Picking a crystal by its work function among films that contain silicon

Which of these 14 films that contain silicon has a work function of 4.528 eV, within 0.040 eV? We calculate the work function one candidate at a time with PBE in GPAW. We already have the mean nearest-neighbour distance for all candidates from earlier calculations. Here they are.

```
candidate        crystal structure    film  mean nearest-neighbour distance (Å)
Co3Ni2Si10(001)               C2/m   8.1 Å                               2.3009
NiPtSiGe(010)               Pmc2_1  12.0 Å                               2.3639
GeSiC2(11-20)                  R3m   9.5 Å                               1.7215
Si2PbC3(100)                  Imm2   4.9 Å                               1.8345
ZnCo3Si5(11-20)               P3m1   5.7 Å                               2.3135
HfSi2(100)                    Fddd   5.1 Å                               2.5227
HfTiSi2(010)                Pmc2_1  15.4 Å                               2.5268
VCo2NiSi2(100)              Pmn2_1   3.6 Å                               2.2136
TaSi2(0001)                 P6_222  19.8 Å                               2.5922
TiSi2(001)                    Fddd   4.3 Å                               2.4899
VW2Si6(001)                   Fmmm   6.8 Å                               2.5169
Ti2SiC(100)                 Pmn2_1   7.5 Å                               2.1105
SiC(010)                        Cm   5.6 Å                               1.6891
TaNbSi(11-20)                 P3m1   8.4 Å                               2.5078
```

Earlier results for films that contain silicon show that those with a larger mean nearest-neighbour distance mostly have a smaller work function. We use this to choose the next candidate.

First up is TiSi2(001), which gives 3.944 eV.

The result falls short, so we pick Ti2SiC(100), whose mean nearest-neighbour distance is smaller at 2.1105 Å. We get 3.744 eV.

Against the rule of thumb, Ti2SiC(100) landed further from the target. The mean nearest-neighbour distance clearly is not the whole story, so we keep going. Since that is too low, we choose SiC(010), with a smaller mean nearest-neighbour distance of 1.6891 Å, and obtain 4.827 eV.

From the last two results, a straight line gives a mean nearest-neighbour distance of about 1.8054 Å. Closest among the rest is Si2PbC3(100) at 1.8345 Å, which gives 4.541 eV.

The search stops with this crystal, since it is the one we were looking for.